# Screening crystals that contain silicon for a target elastic constant C12

The aim is to find, among 11 crystals that contain silicon, a crystal whose elastic constant C12 is 43.13 GPa, to within 5.00 GPa. Candidates are calculated one after the other using PBEsol in the unnamed plane-wave code. Here are the candidates together with their volume per atom, as found in earlier calculations.

<table>
<tr><th>candidate</th><th>structure</th><th>volume per atom (Å³)</th></tr>
<tr><td>Tl2HgSiTe4</td><td>I-42m</td><td>30.3</td></tr>
<tr><td>Si11C</td><td>P3m1</td><td>18.4</td></tr>
<tr><td>LaPd2Si3</td><td>P6/mmm</td><td>16.9</td></tr>
<tr><td>Ru3WSi2</td><td>P4/mmm</td><td>13.0</td></tr>
<tr><td>Ti3Nb3SiGe2</td><td>P-62m</td><td>15.9</td></tr>
<tr><td>Hf2SiGeS2</td><td>P-4m2</td><td>16.5</td></tr>
<tr><td>RuSiGe</td><td>P4/nmm</td><td>15.0</td></tr>
<tr><td>ZrHfSiB</td><td>P4/mmm</td><td>16.5</td></tr>
<tr><td>Cd2SiGeN4</td><td>I-4</td><td>12.3</td></tr>
<tr><td>AlAgSiS4</td><td>I-4</td><td>21.4</td></tr>
<tr><td>Ti2Pt2SiGe</td><td>R3m</td><td>16.9</td></tr>
</table>

Among crystals that contain silicon, a larger volume per atom has mostly gone with a lower elastic constant C12 in earlier results. That is a useful guide for picking the next candidate.

1. The first candidate is RuSiGe, and its elastic constant C12 comes out as 127.18 GPa.
2. That is above the target. Next comes Tl2HgSiTe4, with a larger volume per atom of 30.3 Å³, and it gives 21.68 GPa.
3. To bring the value up, a crystal with a smaller volume per atom is needed. AlAgSiS4, with a volume per atom of 21.4 Å³, gives 22.65 GPa.
4. That is below the target. Next comes Si11C, with a smaller volume per atom of 18.4 Å³, and it gives 61.64 GPa.

After four runs, the search ends without a match. The results so far and the rule that guided the search point to a volume per atom between 18.4 Å³ and 21.4 Å³, but none of the untried candidates falls in that range. The closest result was that of Si11C, at 61.64 GPa.